Which of 9 crystals of space group C222 has a mean nearest-neighbour distance of 1.77 Å, within 0.04 Å? Candidates are calculated one by one with MACE-MPA-0 in MACE.

Each candidate comes with a known mean atomic mass, as follows:

<table>
<tr><th>candidate</th><th>mean atomic mass (u)</th></tr>
<tr><td>SiC2O6</td><td>16.46</td></tr>
<tr><td>Al4Cu2W3</td><td>87.39</td></tr>
<tr><td>Si2SnO6</td><td>30.10</td></tr>
<tr><td>Al8CoCu2Pt</td><td>49.75</td></tr>
<tr><td>Ti2GeO6</td><td>29.37</td></tr>
<tr><td>CoCuSn8</td><td>107.22</td></tr>
<tr><td>TiGe2O6</td><td>32.12</td></tr>
<tr><td>ZrGe3O8</td><td>36.43</td></tr>
<tr><td>Ti2CO6</td><td>22.64</td></tr>
</table>

For crystals of space group C222, a higher mean atomic mass has mostly come with a larger mean nearest-neighbour distance in earlier results, and the choice uses this.

The first candidate is Si2SnO6. Its mean nearest-neighbour distance comes out as 1.66 Å. The last result is below the target, so the search moves to a higher mean atomic mass. ZrGe3O8, with 36.43 u, gives 1.93 Å. The last two points suggest, on a straight line, a mean atomic mass of about 32.68 u. With 32.12 u, TiGe2O6 is the closest remaining choice, giving 1.76 Å. Done in three runs: this crystal is the one that was looked for.